Of 14 crystals that contain zinc, the one whose effective hole mass equals 0.42 mₑ to within 0.01 mₑ is to be identified. Calculations are done singly, with GLLB-SC using GPAW. The geometries were not relaxed in these calculations but taken from an earlier relaxation with PBEsol. The table below lists the minimum direct gap of the candidates, taken from previous calculations.

| candidate | structure | minimum direct gap (eV) |
|---|---|---|
| Zn3Cd3SeS5 | Cm | 2.6 |
| Zn2Be2Te2SeS | P3m1 | 2.2 |
| ZnBeTeSe | P3m1 | 2.4 |
| Zn2BeS3 | P3m1 | 4.6 |
| ZnTe | zinc blende | 2.1 |
| Zn4SeS3 | Pm | 3.2 |
| Mg2Zn2Te3Se | Pm | 1.6 |
| BaZn2P2 | P-3m1 | 1.3 |
| Zn3Te2S | P3m1 | 1.0 |
| SrZnCdAs2 | P3m1 | 0.5 |
| MgZn5Te2S4 | P3m1 | 0.9 |
| Zn3Te2S | I-4m2 | 1.9 |
| MgZn2Be2O5 | Cm | 4.6 |
| MgZn2SeS2 | I-4m2 | 3.6 |

Earlier results for crystals that contain zinc show that those with a larger minimum direct gap mostly have a larger effective hole mass. This trend guides the choice of candidates here.

Starting with Zn3Te2S (P3m1), the result was 0.24 mₑ.

Too low. Following the rule of thumb, Mg2Zn2Te3Se was chosen next for its larger minimum direct gap of 1.6 eV, and it gave 0.36 mₑ.

A linear estimate from the last two results placed the target at a minimum direct gap of about 1.9 eV. The nearest candidate left was Zn3Te2S (I-4m2) (1.9 eV), which gave 0.26 mₑ.

The rule of thumb did not hold for Zn3Te2S (I-4m2), whose result lies further from the target. The minimum direct gap alone is not decisive, so the search proceeds. As the value is too low, the search moved to a larger minimum direct gap, choosing Zn2Be2Te2SeS (2.2 eV). The calculation gave 0.33 mₑ.

The straight line through the two latest results met the target at a minimum direct gap of about 2.6 eV, and Zn3Cd3SeS5, at 2.6 eV, was the nearest candidate left. It gave 0.42 mₑ.

This identifies the crystal in question, and no further candidates were examined.